The aim was a Fermi velocity of 7.208 ×10⁵ m/s for NbMo (Cmmm), to within 0.050 ×10⁵ m/s, by adjusting the biaxial strain in the (100) plane. The calculations used LDA in GPAW 26.7.0. It should be said that the calculations are restricted to -1.5, 0, +1.5 and +3 %.

At 0 %, the calculation gives 8.070 ×10⁵ m/s. That is too high, and a single run does not show which way to go, so the next run was at +3 %. It gave 7.227 ×10⁵ m/s. The target is met at +3 %, where the calculation gives 7.227 ×10⁵ m/s. In total, two runs were made.